**Finding the strain along [110] under uniaxial stress that gives TaSiGe (I4mm) its target density**

At which strain along [110] under uniaxial stress does the density of TaSiGe (I4mm) come to 10.366 g/cm³, within 0.020 g/cm³? We answer this with r2SCAN runs in the unnamed code. We can run the calculations only at -2, -1, 0, +1 and +2 %.

We start at 0 % and get 10.192 g/cm³.

So far the value is too low, and stretching a crystal usually lowers its density. This points to −1 % as the next setting. It gives 10.272 g/cm³.

A straight line through the last two runs reaches the target at about −2.2 %. The nearest available setting is −2 %, and it gives 10.353 g/cm³.

This meets the target of 10.366 g/cm³, so no further runs are needed.